Search for a target elastic constant C33 among crystals that contain indium

Which of 8 crystals that contain indium has an elastic constant C33 of 405.5 GPa, within 10.0 GPa? The elastic constant C33 is calculated with PET-OMAD-S+D3(BJ) in UPET 0.3.1, one candidate at a time. The following table gives each candidate with its mean nearest-neighbour distance, taken from earlier calculations.

```
candidate,mean nearest-neighbour distance (Å)
InAs3Se3S3 (R3m),2.58
Ga4InSb5 (I-4m2),2.64
In7Sb2As5 (R3m),2.64
InCd2AgSe4 (I-42m),2.58
AlIn3P4 (P-4m2),2.46
GaInN2 (R-3m),2.17
In4GeSb2Te (I-42m),2.67
YInN2 (I4_1/amd),2.28
```

For crystals that contain indium, earlier results indicate that the elastic constant C33 is mostly lower where the mean nearest-neighbour distance is larger. The choice of candidates follows this. Starting with YInN2, the result is 334.9 GPa. The value is too low, so we turn to GaInN2, whose mean nearest-neighbour distance is smaller at 2.17 Å. Its result is 400.3 GPa. This crystal meets the target of 405.5 GPa within the tolerance, and the search stops.